## Finding the shear strain between [11-20] and [0001] that gives MoN (NiAs type) a chosen Fermi velocity

Calculations with PBEsol in Quantum ESPRESSO determine the shear strain between [11-20] and [0001] that brings the Fermi velocity of MoN (NiAs type) to 6.59 ×10⁵ m/s within 0.02 ×10⁵ m/s. Runs are possible only at 0, +2.25, +4.5 and +6.75 %.

At 0 % the value is 6.99 ×10⁵ m/s. The first run used the extreme setting, and its value was too high, so only settings on one side remain. Next is +4.5 %, giving 6.79 ×10⁵ m/s.

Correct direction but too small a step. Run at +6.75 % gives 6.58 ×10⁵ m/s. The search is complete after three runs, as this result lies within tolerance.